# Selecting from crystals of space group R-3m by their densities

This section searches 10 crystals of space group R-3m for a crystal with a density of 6.55 g/cm³, to within 0.20 g/cm³. Each candidate in turn is calculated in VASP with PBEsol.

The following table gives the mean atomic mass, known already, for all candidates.

```json
[
  {"candidate": "La4HfTi3O14", "mean atomic mass (u)": 50.08},
  {"candidate": "IrRu", "mean atomic mass (u)": 146.64},
  {"candidate": "LaPd2Si", "mean atomic mass (u)": 94.96},
  {"candidate": "KRhO2", "mean atomic mass (u)": 43.50},
  {"candidate": "Pb2IN", "mean atomic mass (u)": 138.83},
  {"candidate": "Al3Ni", "mean atomic mass (u)": 34.91},
  {"candidate": "Li4TaIr3O8", "mean atomic mass (u)": 57.09},
  {"candidate": "KGaO2", "mean atomic mass (u)": 35.20},
  {"candidate": "CoNi", "mean atomic mass (u)": 58.81},
  {"candidate": "AlAs", "mean atomic mass (u)": 50.95}
]
```

In the search that follows, one guide is the trend seen earlier for crystals of space group R-3m: where the mean atomic mass is higher, the density is mostly higher as well.

1. The search starts with LaPd2Si. Its density is 8.06 g/cm³.
2. The result lies above the target. The next candidate therefore has a lower mean atomic mass, namely Li4TaIr3O8 at 57.09 u, and gives 9.65 g/cm³.
3. Here the rule of thumb fails, as the value for Li4TaIr3O8 has moved away from the target. Other factors besides the mean atomic mass must play a part, and further candidates are needed. Since the value exceeds the target, the search moves to Al3Ni, whose mean atomic mass of 34.91 u is lower. Its result is 4.08 g/cm³.
4. Fitting a straight line to the last two results gives about 44.75 u as the mean atomic mass for the target. With 43.50 u, KRhO2 is the nearest candidate left, and it comes out at 5.83 g/cm³.
5. Drawing a straight line through the last two points, one expects the target at a mean atomic mass of roughly 47.03 u. The nearest remaining crystal is La4HfTi3O14, with 50.08 u, which yields 6.42 g/cm³.

The calculation for La4HfTi3O14 gives 6.42 g/cm³, which meets the target. In all, five runs were needed.